Share of I replaced by Br and the band gap of BiSbI6 (single layer)

Calculations with PBE in VASP are used to find the share of I replaced by Br at which BiSbI6 (single layer) attains a band gap of 2.328 eV, to within 0.006 eV. Runs can be carried out at 0, 16.7, 50, 83.3 and 100 %, and at no other setting.

The opening run is made at 100 % and gives 2.554 eV. The value from the first run, made at the end of the available range, is too high. The search accordingly moves to the settings that remain on one side, beginning with 50 %, which gives 2.398 eV. A straight line through the last two runs reaches the target at about 28 %. The nearest available setting is 16.7 %, which gives 2.327 eV. After three runs, the search ends at 16.7 %, where the value of 2.327 eV meets the target.